To find which of 11 films that contain zinc has a band gap within 0.080 eV of 0.603 eV, I calculated the candidates in turn with PBE, using GPAW.

The table below lists the mean nearest-neighbour distance of each candidate, which I took from earlier calculations.

| candidate | crystal structure | film | mean nearest-neighbour distance (Å) |
|---|---|---|---|
| ZnAl(11-20) | R-3m | 7.2 Å | 2.714 |
| KZn2Ga2(100) | P4/nmm | 8.9 Å | 2.783 |
| LiZn3(0001) | P6_3/mmc | 4.4 Å | 2.690 |
| ZnGeN2(11-20) | P3m1 | 6.4 Å | 1.866 |
| ZnSiAsP(11-20) | R3m | 7.8 Å | 2.321 |
| MgZnAg(001) | – | 10 Å, Ag at the surface | 2.833 |
| CaZn2As2(11-20) | P-3m1 | 6.3 Å | 2.590 |
| Zn4TeSeS2(010) | Cm | 8.1 Å | 2.365 |
| ZnCd4Te5(100) | Imm2 | 4.6 Å | 2.709 |
| ZnCdTeSe(11-20) | R3m | 6.6 Å | 2.534 |
| SrZn2As2(11-20) | P-3m1 | 6.4 Å | 2.620 |

Among films that contain zinc, a larger mean nearest-neighbour distance has mostly gone with a smaller band gap in earlier results. I let that steer which candidate to try.

First up was Zn4TeSeS2(010), at 2.031 eV. Too high. Next I took MgZnAg(001), whose mean nearest-neighbour distance is larger (2.833 Å), and got 0.000 eV. A straight line through the last two results puts the target at a mean nearest-neighbour distance of about 2.694 Å. Of the crystals left, LiZn3(0001) comes nearest (2.690 Å), and it gave 0.000 eV. That was too low. I tried ZnCdTeSe(11-20) next, with a mean nearest-neighbour distance of 2.534 Å, which is smaller, and found 1.510 eV. The last two points, on a straight line, suggest a mean nearest-neighbour distance of about 2.628 Å. Among those left, SrZn2As2(11-20) is nearest with 2.620 Å. It came out at 0.537 eV. So this one fits, and I did not need to look further.